Using PBE in CP2K, we search for the biaxial strain in the (0001) plane at which the minimum direct gap of TaNbAg2O6 (R3) lies within 0.004 eV of 1.996 eV. The crystal structures used here had been relaxed beforehand with another method, PBEsol. Only the settings 0, +1.2, +2.4 and +3.6 % are open to calculation, so the search proceeds over this list alone.

We begin at 0 % and obtain 1.793 eV. With the first setting taken from one end of the range, the value it gives is too low, and so the search can only continue in one direction. Moving on to +1.2 %, we obtain 1.905 eV. From a linear estimate through the last two runs, the target should lie near +2.2 %. The closest setting on offer is +2.4 %, which gives 1.986 eV. That moved towards the target without reaching it, so the next run goes on to +3.6 % and yields 1.995 eV. The result lies within the tolerance, and the search for 1.996 eV is complete after four runs.